This part of the work searches over share of Cd replaced by Zn for MgCdTe2 (R3m) until its volume per atom matches 32.261 Å³ to within 0.200 Å³, using PBEsol calculations in the unnamed plane-wave code. The available settings are 0, 25, 50, 75 and 100 %, and nothing in between can be run.

At 25 %, the starting point, the result is 32.944 Å³. Since the value is too high and one run can't show the direction, we checked 0 % as well, which gives 33.765 Å³. Following a straight line through the last two runs, the target should be near 46 %. At 50 %, the nearest setting available, we get 32.137 Å³. This is close enough to the target of 32.261 Å³, and we stop after three runs.

The runs above are summed up in the table that follows, in the order we ran them.

| share replaced (%) | volume per atom (Å³) |
|---|---|
| 25 | 32.944 |
| 0 | 33.765 |
| 50 | 32.137 |